The target is a density of 16.195 g/cm³ for PtMo (Pmma), with a tolerance of 0.030 g/cm³. The setting varied is the biaxial strain in the (010) plane. Each run uses MS-PBEl in VASP. The set of possible settings was limited to -2.4, -1.6, -0.8 and 0 %.

A first calculation at −2.4 % returns 16.697 g/cm³. The value obtained so far is too high. Since stretching a crystal usually lowers its density, the search moves to −1.6 %. This run gives 16.549 g/cm³. A linear estimate from the last two points puts the target near +0.31 %. We run at 0 %, the closest setting available. The result is 16.191 g/cm³. This is close enough to the target value of 16.195 g/cm³. The search therefore ends.